Search among crystals of four elements for a given effective electron mass

Among 12 crystals of four elements, the search is for one with an effective electron mass of 0.74 mₑ within 0.05 mₑ, using PBEsol calculations in VASP, one candidate at a time.

Listed below is the minimum direct gap of every candidate, as obtained in earlier calculations.

| candidate | minimum direct gap (eV) |
|---|---|
| Cs2Tl2Br3Cl3 (Fmm2) | 1.090 |
| Y4Ti3SnO14 (R-3m) | 3.028 |
| MgAl4CdO8 (F-43m) | 3.565 |
| BaSc2SnO6 (R32) | 1.303 |
| LaScAl2O6 (R32) | 3.821 |
| Na2Li2I2O (I4/mmm) | 3.185 |
| LaMgAlO4 (I4mm) | 2.667 |
| Sr2Li2TeC (Pmn2_1) | 0.599 |
| Ga2BAsP2 (I-4m2) | 0.376 |
| Al4Ga2As5P (Cm) | 1.040 |
| Mg2CdSnO4 (Imm2) | 1.705 |
| Ga6SbAsP4 (Cm) | 0.737 |

The choice draws on earlier results for crystals of four elements: those with a larger minimum direct gap mostly show a larger effective electron mass.

1. First in line is Ga2BAsP2, whose effective electron mass is 0.31 mₑ.
2. This is too low, so a crystal with a larger minimum direct gap is next: BaSc2SnO6, with 1.303 eV. It gives 0.39 mₑ.
3. Since the result is below the target, the next candidate has a larger minimum direct gap. The choice is Mg2CdSnO4 (1.705 eV), which gives 0.77 mₑ.

Its value matches the target of 0.74 mₑ within the tolerance, so the search ends here.